### CoNiPt2Si4 (Pm): finding the shear strain between [001] and [010] that gives the wanted mean nearest-neighbour distance

To find the shear strain between [001] and [010] at which the mean nearest-neighbour distance of CoNiPt2Si4 (Pm) comes to 2.3051 Å, give or take 0.0006 Å, I did a series of PBEsol runs in VASP. Runs are possible at 0, +2.25, +4.5 and +6.75 % and at no other settings.

First run: 0 %, result 2.3064 Å.

Since the starting setting was already an extreme one and the result was too high, I could only move in one direction. The next run, with +2.25 %, gives 2.3035 Å.

The search ends without a match. The target of 2.3051 Å lies between the results for 0 % and +2.25 %, which are neighbouring settings, but neither is within the tolerance. The closest is 0 %, with 2.3064 Å. A straight line between the two results reaches the target at about +1.0 %.